# Search for a target minimum direct gap among crystals of three elements

The question was which of 11 crystals of three elements had a minimum direct gap of 2.222 eV, within 0.080 eV. I calculated the minimum direct gap for one candidate at a time with r2SCAN in GPAW. Earlier calculations had given the formation energy for every candidate, listed below.

```
candidate	structure	formation energy (eV/atom)
SrSnO3	Imma	-2.4835
Cs2GeSe3	C2/m	-1.0746
ZnGeO3	R3c	-1.6909
ZnSnP2	I-42d	-0.2870
Ga2In3As5	C2	-0.4141
Zn5HgS6	P3m1	-0.8592
CaTiO3	R3m	-3.3661
Pb4Te3Se	P4/mmm	-0.5250
K2PtF4	P4/mmm	-2.3169
Na3AsSe3	R3c	-0.9424
WMoO6	Imma	-2.1799
```

I relied on a trend seen in earlier results for crystals of three elements: a higher formation energy mostly came with a smaller minimum direct gap.

First I calculated WMoO6. Its minimum direct gap was 0.469 eV.

That was too low, so I took a crystal with a lower formation energy next: CaTiO3, with a formation energy of -3.3661 eV/atom. It gave 3.402 eV.

Since the value was too high, I went for K2PtF4, with a higher formation energy of -2.3169 eV/atom. It came out at 2.241 eV.

The result was within the tolerance, so the search among the crystals ended here after three runs.